For AlBPN (P3m1), the question is which biaxial strain in the (0001) plane gives a minimum direct gap of 1.179 eV within 0.006 eV. Each run is a PBE calculation in Quantum ESPRESSO. The entries for this crystal cover 0, +0.8, +1.6 and +2.4 % and no other settings.

The first run, at 0 %, gives 1.302 eV. Because the first run, at the end of the range, gave too high a value, all remaining candidates lie on one side. The next is +1.6 %, with a result of 1.230 eV. A linear estimate through the last two points gives about +2.73 %, so the next run is at +2.4 %. It yields 1.179 eV. With this run the target of 1.179 eV is reached within the tolerance, after three runs in all.